Search among 14 crystals that contain selenium for a band gap of 2.3 eV, tolerance 0.1 eV. Each candidate run separately with HSEsol in VASP 6.6.1. Note on geometry. Relaxed earlier with LDA, a different method. Mean atomic mass is already known for every candidate. Listed below.

| candidate | mean atomic mass (u) |
|---|---|
| Ga2In2Te3Se (Fmm2) | 103.9 |
| Cd4HgSeS4 (I-4m2) | 85.7 |
| Hg2TeSe (P3m1) | 151.9 |
| CdHgSeS (R3m) | 106.0 |
| NaNbSeS (P-6m2) | 56.7 |
| Pb2TeSe (P4/mmm) | 155.2 |
| ZnHgSe2 (P-4m2) | 106.0 |
| ZnHgSe2 (R3m) | 106.0 |
| Zn3Hg2Te4Se (Imm2) | 118.7 |
| Mg6Te2SeS3 (P3m1) | 48.0 |
| Ag2Se (Cmcm) | 98.2 |
| Hg6Te2SeS3 (P3m1) | 136.2 |
| Zn6TeSe5 (R3) | 76.2 |
| Zn5CdTeSe3S2 (Cm) | 72.3 |

Among crystals that contain selenium, earlier results link a higher mean atomic mass to a smaller band gap in most cases. The choice follows this. First calculation, Zn5CdTeSe3S2: 1.7 eV. Under target, so lower mean atomic mass next. Candidate Mg6Te2SeS3, mean atomic mass 48.0 u. Result: 2.3 eV. The crystal we looked for is found. The search ends.